Which of 12 crystals of three elements has a Debye temperature of 479 K, within 10 K? I calculate the Debye temperature with WC in SIESTA, one candidate at a time. The mean atomic mass is known for all candidates. The table below shows it.

| candidate | mean atomic mass (u) |
|---|---|
| CaMg2Bi2 (P-3m1) | 101.33 |
| CuAsS2 (P3m1) | 50.65 |
| Li2PbO2 (C2/c) | 50.62 |
| NbAlO4 (P2/c) | 30.65 |
| BaTaO3 (cubic perovskite) | 73.26 |
| In2BrCl (R-3m) | 86.25 |
| Zn3TeS2 (I-4m2) | 64.64 |
| Mg8SiGe3 (Pm-3m) | 36.70 |
| Mg8Si3Ge (Pm-3m) | 29.28 |
| BaSrO2 (P-6m2) | 64.24 |
| CaMg2Sb2 (P-3m1) | 66.44 |
| AlInS3 (R3c) | 47.60 |

I choose the candidates using a trend from earlier results: among crystals of three elements, the Debye temperature is mostly lower where the mean atomic mass is higher. I start with AlInS3. The calculation gives 386 K. Since the value is too low, I move to Mg8SiGe3, whose mean atomic mass is lower at 36.70 u. The result is 477 K. Mg8SiGe3 meets the target with 477 K, after two runs.